The aim is to find the pressure that gives VC (rock salt) a mean nearest-neighbour distance of 2.050 Å, to within 0.001 Å. We run calculations with PBEsol in VASP to find it. Only the following settings are possible for the runs: 0, 3, 6 and 12 GPa.

The first run is at 0 GPa. It gives 2.060 Å. It is known that pressure usually brings the atoms closer together. The current value is too high, so the next setting was 3 GPa. This run gave 2.054 Å. A linear estimate from the last two runs gives about 5.0 GPa. The closest setting we have is 6 GPa. The run there gives 2.048 Å. The search ends without a match. The target is 2.050 Å. The results for 3 GPa and 6 GPa lie on either side of it, but neither is close enough. The best is 6 GPa, which gave 2.048 Å. Linear interpolation puts the target at about 5.0 GPa.